This search covers 11 crystals that contain boron. It seeks a band gap of 1.329 eV (tolerance 0.200 eV) and calculates it with MS2 in GPAW 26.7.0 for one candidate at a time. All crystal structures had first been relaxed with PBEsol. Known mean atomic masses of the candidates:

```
candidate  structure  mean atomic mass (u)
Ga3InB2P6      P-4m2                 44.29
ScB2          P6/mmm                 22.19
GaBP2            R3m                 35.62
GaBSbAs         P3m1                 69.30
AlGaB2O6         R-3                 21.43
LiBO2         P2_1/c                 12.44
B3AsP2          P3m1                 28.22
AlGaB2N4          Cm                 21.79
Ga2BAs3         P3m1                 62.50
CeIr3B2       P6/mmm                123.07
HfTi2B6         R-3m                 37.68
```

Guide for crystals that contain boron, from earlier results: a higher mean atomic mass mostly comes with a smaller band gap.

1. The search starts with GaBSbAs, which gives 0.000 eV.
2. Too low. Next comes Ga3InB2P6, with a lower mean atomic mass of 44.29 u, giving 0.817 eV.
3. On a straight line through the last two points, the target lies near a mean atomic mass of 28.62 u. B3AsP2 (28.22 u) is nearest and yields 1.463 eV.

This is the crystal that was sought, and the search ends.